# A search among crystals that contain silicon for a chosen band gap

The task is to identify, from 8 crystals that contain silicon, a crystal whose band gap equals 6.016 eV within 0.200 eV. I proceed candidate by candidate, calculating the band gap with HSEsol in VASP 6.6.1. Before these calculations, I relaxed the structures with a different method, LDA. To guide the search, I use the mean atomic mass, which is known for all candidates and given below.

```
candidate  structure  mean atomic mass (u)
Hf2SiGeO8        I-4                  48.8
Zr2SiGeO8        I-4                  34.3
Si2Ge9Sn          Cm                  69.0
Si4Ge3Sn        Pmm2                  56.1
Si3Sn           P3m1                  50.7
Si3Ge3Sn2       P3m1                  67.4
SiO2          C222_1                  20.0
TaAlSi2O8      I-4m2                  32.7
```

Earlier results for crystals that contain silicon show that those with a higher mean atomic mass mostly have a smaller band gap. I use this to guide the choice of the next candidate.

For Si3Sn, the first candidate, I obtain 0.419 eV.

As the value is too low, I went on to SiO2, whose mean atomic mass of 20.0 u is lower. The calculation gives 7.486 eV.

As the value is too high, I went on to Zr2SiGeO8, whose mean atomic mass of 34.3 u is higher. The calculation gives 6.035 eV.

This crystal is the one sought, and three runs were enough to find it.